A target band gap among crystals of space group Pnma

Among 10 crystals of space group Pnma, I look for one with a band gap of 0.6 eV, allowing 0.1 eV either way. Each candidate is calculated separately with r2SCAN+D3(BJ) in GPAW. The following table lists the formation energy for every candidate, as known from earlier calculations.

```
candidate  formation energy (eV/atom)
Sb2S3                           −0.39
BiSCl                           −0.86
BiSeCl                          −0.80
In2SeS                          −0.71
MgGeO3                          −2.31
SbSI                            −0.54
ScHO2                           −2.86
BiSI                            −0.67
AsSI                            −0.34
Sb2Te3                          −0.10
```

Earlier results for crystals of space group Pnma show that those with a higher formation energy mostly have a smaller band gap. I use this to guide my choice.

For Sb2S3, the first crystal I calculate, the result is 1.5 eV.

Too high, so the next candidate should have a higher formation energy. I pick Sb2Te3, with −0.10 eV/atom, which gives 0.6 eV.

So this is the crystal the search was after, and I stop here.